Worked example: a target change in volume per atom among point defects in crystals that contain nitrogen

Task: search 11 point defects in crystals that contain nitrogen for a change in volume per atom of 5.97 % within 0.20 %, running MACE-MPA-0 in MACE for one candidate at a time.

Below, distance to the site's neighbours for each candidate, taken from earlier calculations.

```
candidate  crystal structure                                            defect  mean distance to neighbours (Å)
CdGeN2                  P3m1  11.1% Al, +1% biaxial strain in the (0001) plane                           1.8130
KNa2BN2               I4/mmm                        Zn-doped, cell of 30 atoms                           2.1506
InN                rock salt                        Se-doped, cell of 32 atoms                           2.5927
TaNbN2                  Pmm2                        Se-doped, cell of 24 atoms                           2.4281
Zr2HfN3                 C2/m                                           5.56% O                           2.3835
B4PN3                     Cm                         C-doped, cell of 32 atoms                           1.6428
AlIn5N6                   R3                                           16.7% O                           2.2178
ScAl2GaN4              P-42m                        Ge-doped, cell of 32 atoms                           1.9171
Sc6InN7                 C2/m                         S-doped, cell of 28 atoms                           2.4580
Ti2CN                   R-3m                                          12.5% Zr                           2.2227
YScAl4N6                  Cm                         O-doped, cell of 36 atoms                           2.0288
```

For point defects in crystals that contain nitrogen, earlier results show that those with a larger distance to the site's neighbours mostly have a larger change in volume per atom, so the choice follows distance to the site's neighbours.

The search begins with O-doped YScAl4N6, giving 0.04 %.

Since the value is too low, Se-doped InN follows, its distance to the site's neighbours being larger at 2.5927 Å. It yields 5.84 %.

This is the one looked for. It agrees with 5.97 % within the tolerance.